# Finding the biaxial strain in the (10-10) plane that gives AlGa2N3 (P3m1) a chosen volume per atom

Calculations with PBEsol in VASP 6.6.1 are used to find the biaxial strain in the (10-10) plane at which AlGa2N3 (P3m1) has a volume per atom of 10.930 Å³. A deviation of up to 0.020 Å³ is accepted. The available settings are -1.6, -0.8, 0, +0.8 and +1.6 %, and no others can be run.

Starting at 0 %, the calculation gives 11.062 Å³. So far the result is too high. It is known that stretching a crystal usually gives it more volume. This points to −0.8 % as the next setting, which gives 10.943 Å³. This result is close enough to the target, so no further run is needed.